### Adjusting the pressure to reach a set minimum direct gap in AlAgSe2 (I-42d)

The aim was to find the pressure for which AlAgSe2 (I-42d) has a minimum direct gap of 2.775 eV, to a tolerance of 0.005 eV. Calculations were carried out with HISS+SOC in the unnamed plane-wave code. The structures were not relaxed in this step but had already been optimised with r2SCAN. Runs are available at 0, 0.5, 1, 1.5 and 2 GPa and at no other settings.

The first run was performed at 0 GPa and gave 2.732 eV.

An extreme setting was used for the first run, and its value fell short of the target. The remaining candidates therefore all lay to one side of it. Moving to 0.5 GPa gave 2.759 eV.

The last two results, joined by a straight line, point to about 0.80 GPa. A calculation at the nearest available setting, 1 GPa, gave 2.786 eV.

No setting met the tolerance. The target of 2.775 eV lies between the results for 0.5 GPa and 1 GPa, which are neighbouring settings, but neither result is close enough. The nearer of the two is 1 GPa, with 2.786 eV, and linear interpolation between them places the target at about 0.80 GPa.